For Ta2N (P-31m), we search for the share of N replaced by C that gives a density of 15.43 g/cm³, within 0.03 g/cm³. Each run uses PBE in the unnamed plane-wave code. Only 0, 33.3, 66.7 and 100 % are available as settings for the runs.

Starting at 33.3 %, we obtain 15.28 g/cm³. The result falls short, and a single run does not tell us which way to move. A run at 66.7 % gives 15.06 g/cm³. Fitting a straight line to the last two runs puts the target near 11 %. We take 0 %, the closest setting, which yields 15.45 g/cm³. With this result inside the tolerance, the search is complete.